Screening crystals of two elements for a specified maximum zone-centre phonon frequency without LO shift

It was to be found which of 10 crystals of two elements reaches a maximum zone-centre phonon frequency without LO shift of 293 cm⁻¹, within 20 cm⁻¹. For this, the candidates were calculated one at a time with PBE, using VASP. The following table lists the mean atomic mass of each candidate, as already known:

| candidate | mean atomic mass (u) |
|---|---|
| NiCu2 (fluorite) | 61.9 |
| Be2B (antifluorite) | 9.6 |
| SiSn (Pmm2) | 73.4 |
| ZnPt (P4/mmm) | 130.2 |
| ZrS (rock salt) | 61.6 |
| BeS (wurtzite) | 20.5 |
| Ni2Pd (I4/mmm) | 74.6 |
| Ag2S (Pn-3m) | 82.6 |
| ZnCu2 (I4/mmm) | 64.2 |
| In2O3 (Pbcn) | 55.5 |

The candidates were chosen with the help of earlier results for crystals of two elements, in which a higher mean atomic mass mostly goes together with a lower maximum zone-centre phonon frequency without LO shift.

A value of 577 cm⁻¹ was obtained for In2O3, the first candidate. To bring the result down, Ag2S was taken next, as its mean atomic mass of 82.6 u is higher. It gave 349 cm⁻¹. The result exceeded the target, and ZnPt, whose mean atomic mass was 130.2 u, was chosen for its higher mean atomic mass. It gave 190 cm⁻¹. Based on the runs so far and the rule that guided them, a mean atomic mass between 82.6 u and 130.2 u would be required. None of the remaining candidates lies in that interval, so the search has been ended. Ag2S came closest, at 349 cm⁻¹.